We seek the thickness of a hydrogen-capped film with (110) faces at which C (diamond) has a minimum direct gap of 2.28 eV (tolerance 0.03 eV). The minimum direct gap is calculated with PBE, using GPAW 26.7.0. Only 3.8, 5, 6.3 and 7.5 Å may be used as settings for the runs.

We start at 5 Å and obtain 2.35 eV. The result is too high. To find the direction a second run is needed: at 7.5 Å it gives 2.16 eV.

With the target between the values at 5 Å and 7.5 Å, we take 6.3 Å and find 2.27 eV. This falls within the tolerance, which ends the search.